# Tuning the volume per atom of ZnAg2SnS4 (I-42m) through the biaxial strain in the (100) plane

The aim of this part of the work was to locate the biaxial strain in the (100) plane for which the volume per atom of ZnAg2SnS4 (I-42m) equals 22.41 Å³ within a tolerance of 0.01 Å³. The calculations were carried out with PET-OMAD-S in UPET. Since runs are possible only at 0, +0.8, +1.6 and +2.4 %, the answer is restricted to these values.

Starting at 0 %, we obtain 22.25 Å³. It is known that stretching a crystal usually gives it more volume. As the current result was too low, this pointed to +1.6 % as the next setting, and the run there gave 22.41 Å³. The result is thus within the tolerance, and the search concluded after two runs in total.